The candidates are 11 crystals that contain gallium. The goal is a formation energy of -1.4587 eV/atom, within 0.0200 eV/atom. Each candidate is calculated separately with PBE in CP2K. The search uses the known mean atomic mass of each candidate, given below.

```
candidate       structure  mean atomic mass (u)
TaGaC2             P6_3mc                  68.7
Ga4Sb2PN              R3m                  70.9
Al2GaIn2SbAs4          Cm                  77.5
Sc3GaN4              Imma                  32.6
GaIn3AsP3            Amm2                  72.8
GaIn2P3            C222_1                  65.4
Al2Ga6PN7              Cm                  37.6
GaBP2                P3m1                  35.6
Nb3Ga          Cu3Au type                  87.1
Al2GaAsP2           I-4m2                  43.4
Al2GaAsP2            P3m1                  43.4
```

Earlier results cover crystals that contain gallium. They show that a higher mean atomic mass mostly comes with a higher formation energy. The workflow uses this to pick candidates.

1. The first calculation is for Ga4Sb2PN. The formation energy is 0.0100 eV/atom.
2. The result lies above the target. The search moves to a lower mean atomic mass. The next candidate is Sc3GaN4, with 32.6 u. It yields -1.4628 eV/atom.

Its result matches the target of -1.4587 eV/atom within the tolerance. This crystal is the one sought.